Exercise: choosing from crystals that contain phosphorus by density

Using PET-MAD-S 1.6 in UPET, we calculated the density of one candidate at a time, looking among 15 crystals that contain phosphorus for a value of 2.565 g/cm³ within 0.300 g/cm³.

The known mean atomic mass of each candidate is given below.

| candidate | mean atomic mass (u) |
|---|---|
| TaWMoP3 (Cm) | 92 |
| Al2Ga4SbP2N3 (Pm) | 47 |
| AlGa4SbP4 (Cm) | 55 |
| GaInSbP (Pmm2) | 84 |
| Al2BiP (R3m) | 73 |
| CdP4 (P2_1/c) | 47 |
| WP (WC type) | 107 |
| TaWMoP3 (Amm2) | 92 |
| SiP2 (Pa-3) | 30 |
| GaB3P4 (P-43m) | 28 |
| Al2PN (P3m1) | 25 |
| Ge3Sn3P2N6 (P-6) | 51 |
| Al2In4Sb5P (P3m1) | 96 |
| Al4Sb2AsP (P-42m) | 57 |
| Ga3BP4 (P-43m) | 43 |

Earlier data on crystals that contain phosphorus showed a higher mean atomic mass mostly paired with a higher density. The next candidate was chosen with this in mind. We began with Ge3Sn3P2N6 and obtained 4.924 g/cm³. Being too high, the result led to the choice of SiP2, a crystal with a lower mean atomic mass of 30 u, which yielded 3.178 g/cm³. The last value exceeded the target, so Al2PN, with its lower mean atomic mass of 25 u, was calculated next, giving 2.757 g/cm³. This crystal fell within the tolerance, so the search was complete after three runs.